## Finding a target Young's modulus among crystals of space group P2_1/m

We search among 15 crystals of space group P2_1/m for one with a Young's modulus of 76.0 GPa within 9.0 GPa, computing one candidate after the other with PET-OMat-S in UPET 0.3.1. Earlier calculations supply the mean nearest-neighbour distance for all candidates. We list them in the table below.

| candidate | mean nearest-neighbour distance (Å) |
|---|---|
| CoNiSiGe | 2.3063 |
| Ti2Ni2SiGe | 2.4198 |
| NiPtSiGe | 2.3896 |
| ZrHfTaN3 | 2.2252 |
| Pt2SiGe | 2.4591 |
| HfNb | 2.8654 |
| PdPtSi2 | 2.4394 |
| CoPtB2 | 2.0374 |
| NiPt3Si4 | 2.3821 |
| Ni2SiGe | 2.3171 |
| TiVCo2Si2 | 2.3609 |
| VMoGe4 | 2.5888 |
| LuScBiP | 2.7717 |
| Pd2SiGe | 2.4771 |
| Ti2BC | 2.0179 |

To choose candidates, we use a trend from earlier results: among crystals of space group P2_1/m, a larger mean nearest-neighbour distance mostly comes with a lower Young's modulus.

A first calculation for Ni2SiGe yields 147.6 GPa. We need a larger mean nearest-neighbour distance and take VMoGe4, with 2.5888 Å. It returns 222.1 GPa. VMoGe4 goes against the rule of thumb and moves away from the target. The mean nearest-neighbour distance alone does not decide, and we go on. Since the value is too high, we choose HfNb, with a larger mean nearest-neighbour distance of 2.8654 Å, and obtain 78.0 GPa. The result satisfies the target 76.0 GPa, so the search ends here. It takes three runs.